At which shear strain ε_xz does the energy above the undeformed crystal of TiB2 (P6/mmm) reach 8.1 meV/atom, within 0.5 meV/atom? Calculations with PBE in the unnamed code answer this. Calculations are available only at the following settings: +0.29, +0.57, +0.86, +1.14, +1.43, +1.71 and +2 %.

The first run, at +0.29 %, gives 0.2 meV/atom. The value so far is too low. Since the energy rises as the crystal is deformed further, the next setting should lie on the side this indicates, so we try +0.57 %. It gives 0.9 meV/atom. Since the last step helped but did not go far enough, the next run is at +0.86 %. It gives 2.0 meV/atom. The change was in the right direction but not large enough. So we move further, to +1.14 %, which gives 3.6 meV/atom. The direction was right, but the step was too small. A run further on, at +1.43 %, gives 5.6 meV/atom. We are closer now, though not yet there, so we go on in the same direction to +1.71 %. This gives 8.1 meV/atom. That is close enough to 8.1 meV/atom, and the search stops after six runs.